### Tuning the density of Ti7NbC4 (R3m) by biaxial strain in the (10-10) plane

My aim in this section is to find the biaxial strain in the (10-10) plane at which Ti7NbC4 (R3m) attains a density of 4.800 g/cm³, to within 0.010 g/cm³. The calculations were done with PET-MAD-S 1.6, using UPET 0.3.1. Calculations are available only at the following settings: -2.4, -1.2, 0, +1.2 and +2.4 %.

The first run, at −2.4 %, gives 5.077 g/cm³. The value so far is too high. Since stretching a crystal usually lowers its density, I move to 0 %, which gives 4.925 g/cm³. From the last two runs, a linear estimate puts the target at roughly +2.0 %. At +2.4 %, the nearest available setting, the result is 4.797 g/cm³. That is close enough to 4.800 g/cm³, and the search is complete.